For 12 crystals of four elements, the band gap is computed one by one with RPBE using SIESTA, until a value of 0.786 eV within 0.100 eV is found. The crystal structures were relaxed beforehand with PBEsol.

The candidates are listed below together with their known mean atomic mass.

| candidate | mean atomic mass (u) |
|---|---|
| Zn2PHO5 (P-1) | 27 |
| Na2TaNbO6 (R3) | 42 |
| CdSi2GeO7 (C2) | 32 |
| YFeNiSi2 (I-4m2) | 52 |
| Co3PtGeS2 (R-3m) | 73 |
| LaCoAgGe2 (I-4m2) | 90 |
| MgAlInO4 (R3m) | 33 |
| Y6AlInN8 (C2/m) | 49 |
| MnFe3Ni2Pt2 (Pmmm) | 91 |
| ScGa2In3N6 (Cm) | 51 |
| YSc3In2N6 (Pmm2) | 45 |
| Zn4Cd3SnO8 (Cm) | 53 |

For crystals of four elements, a smaller band gap has mostly been found together with a higher mean atomic mass in earlier results, and candidates are chosen on this basis. Starting with MgAlInO4, the result is 2.744 eV. Since the result is too high, a higher mean atomic mass is required. The candidate Zn4Cd3SnO8 (53 u) gives 0.779 eV. This crystal is accordingly taken as the one that was looked for, and no further crystals are examined.